We have 11 crystals of three elements and want one whose maximum instantaneous d-shell moment is 1.730 μB, plus or minus 0.020 μB. One candidate at a time, we calculate it with PBEsol+DMFT in w2dynamics. We took the structures as relaxed with r2SCAN and then ran the calculations on them. DMFT describes the paramagnet at 600 K. We can start from what earlier calculations tell us, namely the maximum lasting d-shell moment of each candidate:

```
candidate	structure	max. lasting moment of a d shell (μB)
AgPtMo2	Pmm2	0.133
BaRu2As2	I4/mmm	0.000
SrRuO3	I4/mcm	1.199
TaV2Ge6	C222	0.310
Mo3AsP2	P-62c	0.081
TiAlAu	half-Heusler	0.070
CoNi2Pt12	I4/m	1.680
Cr4GaTl	P4/nmm	1.371
TiVAs	P4/nmm	0.264
Hf3NbO8	Cmmm	0.933
TiWSi4	F222	0.080
```

For crystals of three elements, the maximum lasting d-shell moment and the maximum instantaneous d-shell moment have mostly risen together in earlier results: a larger maximum lasting d-shell moment, a larger maximum instantaneous d-shell moment. That tells us where to look next. We start with Cr4GaTl, and its maximum instantaneous d-shell moment comes out at 2.567 μB. Too high. We go to a smaller maximum lasting d-shell moment and take TiAlAu, whose maximum lasting d-shell moment is 0.070 μB. That gives 1.638 μB. A straight line through the last two results puts the target at a maximum lasting d-shell moment of about 0.199 μB. Of the crystals left, TiVAs comes nearest with 0.264 μB, and it gives 1.954 μB. A linear estimate from the last two results points to a maximum lasting d-shell moment of roughly 0.126 μB. So we take AgPtMo2, whose maximum lasting d-shell moment is 0.133 μB, and get 1.780 μB. If we draw a straight line through the last two points, the target sits at a maximum lasting d-shell moment near 0.095 μB. The closest remaining candidate is Mo3AsP2, at 0.081 μB, which gives 1.729 μB. That is within the tolerance, so this crystal is the one we were looking for, found after five runs.